### A target formation energy among crystals that contain lithium

Here the search runs over 10 crystals that contain lithium, seeking a formation energy of −1.289 eV/atom within 0.080 eV/atom. We compute one candidate at a time, with PBEsol in VASP 6.6.1.

For reference, the table below lists the volume per atom of every candidate, taken from earlier calculations.

```
candidate             volume per atom (Å³)
LiBiO3 (R3c)                          11.6
LiYZnP2 (Pmmm)                        16.1
SrLi4Se2Br2 (P4/mmm)                  25.0
Li2HfV (Pmmm)                         16.5
Li4Sc2BiSbS8 (P-1)                    18.8
Li3ZnCo2O6 (C2/m)                      8.3
LiAg5I6 (P31m)                        33.2
LiAg7O4 (C2/m)                        16.5
LiNbO2 (P3m1)                          9.8
NaLiV2O6 (C2/c)                       13.5
```

In earlier results for crystals that contain lithium, candidates with a larger volume per atom have mostly had a higher formation energy, which points the search in a useful direction.

For the first candidate, Li3ZnCo2O6, the calculation gives −1.569 eV/atom.

Since this falls short, we choose a candidate with a larger volume per atom, namely LiBiO3 (11.6 Å³). Its result is −1.309 eV/atom.

The search is therefore over: this crystal meets the requirement.